**Picking out one of the crystals of space group I4/mmm by its formation energy**

Here we have 14 crystals of space group I4/mmm, and we want the one whose formation energy is -0.385 eV/atom, within 0.070 eV/atom. We'll compute formation energy candidate by candidate with PBEsol in Quantum ESPRESSO. Here is the mean nearest-neighbour distance of each candidate, from earlier calculations:

```json
[
  {"candidate": "Al4Ag", "mean nearest-neighbour distance (Å)": 2.815},
  {"candidate": "AlTc2", "mean nearest-neighbour distance (Å)": 2.600},
  {"candidate": "Hf4N3", "mean nearest-neighbour distance (Å)": 2.208},
  {"candidate": "Zr2Cu", "mean nearest-neighbour distance (Å)": 2.820},
  {"candidate": "HfTa2C3", "mean nearest-neighbour distance (Å)": 2.223},
  {"candidate": "Hf2Ti2VN5", "mean nearest-neighbour distance (Å)": 2.073},
  {"candidate": "Ta2Mo5", "mean nearest-neighbour distance (Å)": 2.724},
  {"candidate": "LaReBiSb", "mean nearest-neighbour distance (Å)": 2.980},
  {"candidate": "Hf2NbN3", "mean nearest-neighbour distance (Å)": 2.193},
  {"candidate": "SiO2", "mean nearest-neighbour distance (Å)": 1.611},
  {"candidate": "Sn4PbS5", "mean nearest-neighbour distance (Å)": 2.843},
  {"candidate": "AlAu2", "mean nearest-neighbour distance (Å)": 2.723},
  {"candidate": "Si2Sn", "mean nearest-neighbour distance (Å)": 2.666},
  {"candidate": "Ta2CuRh", "mean nearest-neighbour distance (Å)": 2.751}
]
```

Looking at earlier results for crystals of space group I4/mmm, we see that a larger mean nearest-neighbour distance usually comes with a higher formation energy. That tells us where to look.

First up is Ta2CuRh: -0.165 eV/atom.

Too high. Next is Si2Sn, whose mean nearest-neighbour distance is smaller at 2.666 Å, and it gives 0.295 eV/atom.

So Si2Sn took us further from the target, even though mean nearest-neighbour distance said otherwise. Mean nearest-neighbour distance is only a rough guide, and the search continues. Since the result is above the target, we pick HfTa2C3 with its smaller mean nearest-neighbour distance of 2.223 Å. That gives -0.807 eV/atom.

Since the result is below the target, we pick AlTc2 with its larger mean nearest-neighbour distance of 2.600 Å. That gives -0.398 eV/atom.

That matches the target of -0.385 eV/atom within the tolerance, so this crystal is the one we wanted.